The question was at which biaxial strain in the (0001) plane the mean nearest-neighbour distance of GeTe (R3m) would be 2.807 Å, with a tolerance of 0.002 Å. It was answered by runs with PBEsol in VASP. Only the settings -1.6, -0.8, 0, +0.8 and +1.6 % were open to calculation.

The run at +1.6 % came first and gave 2.853 Å. The value so far was too high. Since stretching a crystal usually moves its atoms apart, the next run used 0 %, which gave 2.829 Å. A linear estimate from the last two runs gave about -1.47 %, and the calculation was therefore made at -1.6 %, the nearest setting, yielding 2.807 Å. The target of 2.807 Å was thereby met within the tolerance, and the search ended after three runs.